For Ga3Sb2As (I-4m2), the aim was to find the biaxial strain in the (001) plane at which the density came to 5.574 g/cm³, to within 0.010 g/cm³. This was done by calculations with LDA, using GPAW. Only the settings 0, +1.5, +3 and +4.5 % were open to calculation.

The search began at +3 %, where the value came out at 5.496 g/cm³.

Because stretching a crystal usually lowers its density, and the value up to this point was too low, +1.5 % was taken as the next setting. It yielded 5.573 g/cm³. It fell within the tolerance, so the search stopped at this point.